For Ni7Si4 (P-6m2), the biaxial strain in the (0001) plane is sought at which the density equals 6.993 g/cm³ to within 0.020 g/cm³. The runs use PET-OMat-S in UPET 0.3.1. Calculations can be done at -1.5, 0, +1.5 and +3 % and at no other setting.

Starting at 0 %, the result is 6.876 g/cm³.

It is known that stretching a crystal usually lowers its density. With the current value too low, the search continues at −1.5 %, which yields 6.994 g/cm³. This agrees with 6.993 g/cm³ to within the tolerance, and the search is complete.